# Locating a target value of bulk modulus among crystals of space group P31m

The aim of this search is to identify, among 12 crystals of space group P31m, one whose bulk modulus equals 47 GPa to within 6 GPa. Each candidate was calculated individually with SevenNet 0.13.0 at the SevenNet-0 level.

The following table lists, for each candidate, the mean nearest-neighbour distance established in earlier calculations.

```
candidate,mean nearest-neighbour distance (Å)
GaIn5As2N4,2.22
Al3GaIn2P6,2.41
Mg2Zn3CdO6,2.01
LuY2Bi3O9,2.31
In6SbAs2P3,2.62
Mg3Zn2CdSe3S3,2.45
TaNb5C3N3,2.20
Si5GeSn3C9,1.96
Hf2TiSi3C6,1.93
Al5GaAs3P3,2.41
Al3GaB2As6,2.26
Cd6Te3SeS2,2.67
```

Earlier results for crystals of space group P31m show that those with a larger mean nearest-neighbour distance mostly have a lower bulk modulus, and this trend was used to guide the choice of candidates.

We began with LuY2Bi3O9, obtaining a bulk modulus of 119 GPa. This is too high, so a crystal with a larger mean nearest-neighbour distance was chosen next: In6SbAs2P3, with a mean nearest-neighbour distance of 2.62 Å. It gives 45 GPa. Its value matches the target of 47 GPa within the tolerance, so this is the crystal being looked for.